The task is to find, among 12 crystals that contain tantalum, one with an elastic constant C33 of 462.87 GPa within 20.00 GPa. Candidates are calculated one by one with MACE-MPA-0 in MACE 0.3.16. The table gives the volume per atom of the candidates, known from earlier calculations.

```
candidate,structure,volume per atom (Å³)
TiTaCo2,P4/mmm,13.9
Ta2MnFe,P4/mmm,14.3
TiTa2Ru3,P4/mmm,15.5
TiTa2NbN4,P3m1,10.4
TaCrN,P4/nmm,11.2
TaCrWN3,P3m1,9.9
Ca3TaAs2C,P-6m2,22.7
Li2Ta2PbO7,I4/mmm,12.5
Zr2TaAlW4,P4/mmm,17.6
TaAl3Ru2,P4mm,14.6
TiTaNbC3,I4mm,10.9
Ta2InCuO6,R32,12.6
```

Earlier results for crystals that contain tantalum show that those with a larger volume per atom mostly have a lower elastic constant C33. This guides the choice among the candidates.

For the first candidate, TaCrN, the elastic constant C33 comes out as 339.40 GPa.

The value is too low. With a smaller volume per atom of 10.4 Å³, TiTa2NbN4 is next and gives 474.32 GPa.

The result lies within the tolerance, so this crystal is the one sought. The search took two runs.